Finding the biaxial strain in its plane that gives Sb2Te3 (single layer) a chosen ionisation energy

Here the ionisation energy of Sb2Te3 (single layer) should come out at 5.23 eV, within 0.01 eV. The unknown is the biaxial strain in its plane. We search for it with HSE06 runs in VASP. Structural relaxation was done first, with PBE, not with the method used for the values here. We can only run the calculations at -0.5, 0, +0.5 and +1 %.

At +1 %, the starting point, the value is 5.38 eV. Starting at an extreme setting gave a value that was too high. Only one direction is now open. The next run uses 0 % and returns 5.29 eV. A linear estimate from the last two points puts the target near −0.67 %. We run at −0.5 %, the closest setting on offer, and get 5.23 eV. This is within the tolerance, so the search ends.